Aim of these runs: find the pressure at which the volume per atom of Ni3Cu (Cu3Au type) comes to 10.444 Å³ within 0.020 Å³. Method: r2SCAN, program: the unnamed code. The settings available to me are 0, 2, 4, 6 and 8 GPa, and no others.

Run 1, at 0 GPa, gives 10.690 Å³. Pressure lowers the volume per atom. With the current value too high, that points me to 2 GPa, and the run there gives 10.589 Å³. Taking the last two points as a straight line puts the target at roughly 4.9 GPa, so I go to 4 GPa, the nearest setting. It gives 10.493 Å³. That moved the right way but not far enough, so I go further, to 6 GPa. It gives 10.403 Å³. Between 4 GPa and 6 GPa there is no further setting to try. Their results bracket 10.444 Å³, but neither falls within the tolerance. I note 6 GPa as the closest, with 10.403 Å³, and a linear estimate of about 5.1 GPa for where 10.444 Å³ would be reached.

The table below gives every run in the order it was made.

<table>
<tr><th>pressure (GPa)</th><th>volume per atom (Å³)</th></tr>
<tr><td>0</td><td>10.690</td></tr>
<tr><td>2</td><td>10.589</td></tr>
<tr><td>4</td><td>10.493</td></tr>
<tr><td>6</td><td>10.403</td></tr>
</table>